Among 14 crystals of space group P3m1 that contain arsenic, a crystal with a bulk modulus of 46.5 GPa, within 2.0 GPa, is sought. The candidates are calculated individually with SevenNet-0 in SevenNet. For each candidate, the mean nearest-neighbour distance has already been calculated. These values are as follows.

```
candidate    mean nearest-neighbour distance (Å)
Al3AsP2                                    2.390
In3TlAs4                                   2.680
Al4As3P                                    2.439
GaIn3Sb2As2                                2.690
In4As3P                                    2.632
Al6Sb5As                                   2.635
AlIn2As3                                   2.573
Ga3SbAs2                                   2.510
AlIn2SbAs2                                 2.605
Al3AsN2                                    1.983
AlGaBAs3                                   2.292
GaIn2Sb2As                                 2.704
EuSnAsN                                    2.418
AlGa5As5P                                  2.456
```

For crystals of space group P3m1 that contain arsenic, previous results indicate that the bulk modulus is mostly lower where the mean nearest-neighbour distance is larger. The choice of candidates is guided accordingly.

GaIn3Sb2As2 is calculated first. Its bulk modulus is 38.4 GPa.

Since the value falls short of the target, the next candidate has a smaller mean nearest-neighbour distance. This is In4As3P (2.632 Å), which yields 43.8 GPa.

From the last two results, a straight line indicates a mean nearest-neighbour distance of roughly 2.603 Å. AlIn2SbAs2, whose mean nearest-neighbour distance of 2.605 Å is nearest among those left, gives 46.2 GPa.

With this result inside the tolerance, the crystal is identified and the search stops.